### Finding the biaxial strain in the (001) plane that gives Zn2SeS (P-4m2) a set density

We want the biaxial strain in the (001) plane at which the density of Zn2SeS (P-4m2) reaches 4.73 g/cm³, within 0.01 g/cm³. PET-OMAD-S calculations in UPET answer this. The runs exist for 0, +1.5, +3 and +4.5 %, and for no other settings.

At 0 % the calculation gives 4.84 g/cm³. Physics points the way here: stretching a crystal usually lowers its density. With the value too high, we pick +3 %. The result is 4.73 g/cm³. This meets the target. At +3 % the value is 4.73 g/cm³, close enough to 4.73 g/cm³. The search takes two runs.